Our target is a surface energy of 3.0 J/m², with a tolerance of 0.1 J/m², somewhere among 10 films that contain tungsten. We calculate the candidates one by one with PBEsol in VASP 6.6.1.

For each candidate, the mean nearest-neighbour distance is already available from earlier calculations. The values are as follows.

```
candidate       crystal structure    film  mean nearest-neighbour distance (Å)
HfWN2O2(010)                   Pc  10.1 Å                                1.921
TaWMo(100)                   Fmm2   4.8 Å                                2.530
NiWO4(001)                   P2/c   7.4 Å                                1.851
TiW(100)                     Cmmm   6.3 Å                                2.617
WMo(001)                     Pmmm  15.6 Å                                2.678
TiTa2W2C5(110)             I4/mmm   6.6 Å                                2.103
TiWO4(010)                   Cmmm   3.4 Å                                1.926
Ti2TaW3(11-20)               P3m1   4.5 Å                                2.555
WMoO5(010)                   Amm2   3.7 Å                                1.847
VW2CN2(010)                  Amm2   4.3 Å                                2.039
```

The search is guided by a trend seen in earlier results for films that contain tungsten. Those with a larger mean nearest-neighbour distance mostly also have a higher surface energy. Our first calculation, for WMo(001), gives a surface energy of 3.3 J/m². The result is above the target. We move to a crystal with a smaller mean nearest-neighbour distance, TiW(100) at 2.617 Å, and obtain 3.0 J/m². That is close enough: TiW(100) gives 3.0 J/m². The search took two runs.